**Adjustment of strain along [0001] under uniaxial stress to reach a chosen density for MgZnCdO3 (P3m1)**

This section determines the strain along [0001] under uniaxial stress at which the density of MgZnCdO3 (P3m1) reaches 4.95 g/cm³, within 0.01 g/cm³. The answer is obtained from revPBE+D3 calculations in GPAW 26.7.0. The available runs are restricted to the settings 0, +1.5, +3 and +4.5 %.

The initial run is made at 0 % and gives 5.04 g/cm³.

The last value was too high. Because stretching a crystal usually lowers its density, the search continued at +1.5 %, where the value is 5.01 g/cm³.

The last two results, joined by a straight line, reach the target at roughly +4.5 %. At +4.5 %, the nearest available setting, the result is 4.95 g/cm³.

This meets the target within the tolerance, and the search is concluded.

For reference, the complete sequence of runs is tabulated below.

| strain (%) | density (g/cm³) |
|---|---|
| 0 | 5.04 |
| 1.5 | 5.01 |
| 4.5 | 4.95 |